The question was which thickness of a film with (110) faces brings the density of states near the Fermi level of YCu (CsCl type) to 0.76 states/eV per atom, give or take 0.01 states/eV per atom. I answered it with PW91 runs in SIESTA. All crystal structures come from an earlier relaxation with PBEsol. We can only run it at 7.3, 9.7, 12.1 and 14.5 Å.

I started at 9.7 Å. That gave 0.83 states/eV per atom. That was above the target, and one run can't show the direction. A second run at 7.3 Å gave 0.84 states/eV per atom. That went the wrong way. So I tried 12.1 Å, on the other side. It gave 0.76 states/eV per atom. This lies within the tolerance of the target. The search took three runs.